Calculations with PBE, performed in the unnamed plane-wave code, are used to determine the biaxial strain in the (010) plane at which MgHfSi2O7 (C2) attains a mean nearest-neighbour distance of 1.7135 Å, within 0.0008 Å. The setting can take only the values -2.4, -1.2, 0, +1.2 and +2.4 %, and no others are available for calculation.

Starting at 0 %, the calculation gives 1.7175 Å. At this stage the result was too high. It is known that stretching a crystal usually moves its atoms apart. Accordingly, the search moved to -1.2 %, where the calculated value was 1.7138 Å. As this is within the tolerance of the target value, no further runs were made. The search required two runs.